Tuning SiSn (Pmma) to a chosen electron affinity by varying the thickness of a hydrogen-capped film with (100) faces

We want to find the thickness of a hydrogen-capped film with (100) faces that brings the electron affinity of SiSn (Pmma) to 3.60 eV, give or take 0.03 eV, using LDA in Quantum ESPRESSO 7.5. Runs can be done at 4.1, 8.3, 12.4 and 16.6 Å, but not at any setting in between or beyond.

A first calculation at 4.1 Å yields 3.32 eV. The value from the first run, taken at one end of the settings, is too low. Settings on one side are all that is left to try. Next comes 8.3 Å, giving 3.61 eV. This result is close enough, so no further runs are needed.